Search over biaxial strain in the (0001) plane for a prescribed volume per atom of CuAu5Sn6 (P-3m1)

At which biaxial strain in the (0001) plane does the volume per atom of CuAu5Sn6 (P-3m1) come to 21.545 Å³ within 0.050 Å³? This was determined from a series of PBEsol calculations performed with the unnamed code. Runs are available at -1.6, -0.8, 0, +0.8 and +1.6 % and at no other settings.

At −1.6 %, the calculated value is 21.346 Å³. The current value is too low. As stretching a crystal usually gives it more volume, the appropriate next setting is 0 %, and this yields 21.781 Å³. The last two values, joined by a straight line, point to about −0.87 %. Since −0.8 % is the closest available setting, it was used next and gives 21.557 Å³. As this falls within the tolerance, the search stops, having taken three runs in total.